Calculations with PBE in SIESTA 5.4.2, one candidate at a time, are used to find which of 13 crystals of space group I-4m2 has an effective hole mass of 2.325 mₑ, allowing 0.080 mₑ. These calculations started from structures already relaxed with PBEsol. For every candidate, the minimum direct gap is known from previous calculations, as the following table shows.

```
candidate,minimum direct gap (eV)
Al3Ga2As4P,1.32
YSc2GaN4,0.59
YTaSi2O8,3.59
Si2Ge3Sn,0.31
ZrTi2GeO8,1.70
MgCd4S5,1.65
MgCd4Te5,1.16
YSc2InN4,0.71
Si9Ge,0.51
AlB2PN2,1.24
GaB2PN2,0.96
LaMg2TaN4,0.60
YSc2AlN4,0.37
```

For crystals of space group I-4m2, previous calculations show that those with a larger minimum direct gap usually also have a larger effective hole mass, and the search makes use of this trend. First in line is Al3Ga2As4P, with a calculated effective hole mass of 0.207 mₑ. Being too low, the result points towards a larger minimum direct gap, so YTaSi2O8 is tried next. Its minimum direct gap is 3.59 eV, and it yields 2.442 mₑ. Being too high, the result points towards a smaller minimum direct gap, so ZrTi2GeO8 is tried next. Its minimum direct gap is 1.70 eV, and it yields 1.765 mₑ. After three runs, the search ends without a match. Judging by the results gathered so far and the rule that steered the search, the crystal we are looking for should have its minimum direct gap somewhere between 1.70 eV and 3.59 eV, yet none of the candidates still untried falls in that window. The nearest result came from YTaSi2O8, at 2.442 mₑ.